### Target density for GaIn3As3P (Pmm2) through adjustment of the biaxial strain in the (001) plane

This section describes a search: at which biaxial strain in the (001) plane does the density of GaIn3As3P (Pmm2) come to 5.38 g/cm³, within 0.01 g/cm³? The calculations were done with PET-OMAD-S, using UPET 0.3.1. For this question the available settings are -3, -2, -1 and 0 %. Intermediate values cannot be run.

The first run, at 0 %, gives 5.33 g/cm³. The result so far is too low, and stretching a crystal usually lowers its density. On that basis the search continues with -2 %, which returns 5.43 g/cm³. A straight line through the last two runs reaches the target at about -1.0 %. The nearest available setting is -1 %, which gives 5.38 g/cm³. That is close enough to the target of 5.38 g/cm³, and the search stops after three runs.